Adjusting biaxial strain in the (0001) plane to reach a target density for MgZnO2 (P3m1)

Search over biaxial strain in the (0001) plane for MgZnO2 (P3m1): the density should come to 4.327 g/cm³ within 0.010 g/cm³. Calculations: PBEsol, VASP 6.6.1. Runs are limited to -1.5, 0, +1.5 and +3 %.

Initial setting 0 % gives 4.252 g/cm³.

The value so far is too low. Since stretching a crystal usually lowers its density, the next setting is -1.5 %, which gives 4.333 g/cm³.

This is within the tolerance, so the search ends.

Between the runs, an interpolation puts exactly 4.327 g/cm³ at about -1.39 %.